Target: a volume per atom of 11.95 Å³ for Al (fcc), within 0.30 Å³. Variable: pressure. Method: PBEsol in the unnamed code. The available settings are restricted to -2, 0, 1.8, 4.2, 9, 18, 30, 45 and 60 GPa.

A first calculation at 0 GPa gives 16.17 Å³. With the result too high, the search turns to the side indicated by physics: pressure lowers the volume per atom. Accordingly, 4.2 GPa is run next and returns 15.44 Å³. Fitting a straight line to the last two results puts the target near 24.3 GPa. The run is made at 30 GPa, the nearest available setting, and gives 12.94 Å³. A straight line through the last two runs reaches the target at about 40.2 GPa. The nearest available setting is 45 GPa, which gives 12.11 Å³. The result matches 11.95 Å³ within the tolerance. The search ends here.